In this section, the pressure was sought at which the minimum direct gap of TiO2 (C2/m) reached 2.99 eV to within 0.01 eV. The runs were made with PBE in CP2K. No settings other than 0, 2, 4 and 6 GPa could be used for the runs.

The first run, at 6 GPa, gave 3.02 eV. The first run used the extreme setting at one end of the available range, and its value was already too high. Only settings on one side of it could therefore bring the value down, and the next run used 2 GPa, which gave 2.96 eV.

By a linear estimate through the last two points, the target lay at about 4.0 GPa. At 4 GPa, the nearest setting that could be used, the result was 2.99 eV. With this value inside the tolerance, the search was complete after three runs.